The question here is which share of Zn replaced by Cd brings the band gap of MgZn3O4 (Pm) to 2.071 eV within 0.050 eV. It is answered with mBJ calculations in VASP. The crystal structures had been relaxed with r2SCAN before these calculations. At settings other than 0, 33.3, 66.7 and 100 %, no runs could be done.

The first run, at 0 %, gives 3.107 eV. With the first run at the limit of the range and its value too high, only the settings on the far side were left to try. 66.7 % came next and gave 2.207 eV. Going in the same direction, the next run is at 100 %, since the last step was not large enough. The result is 2.056 eV. The difference from the target is within the tolerance, and the search was complete after three runs.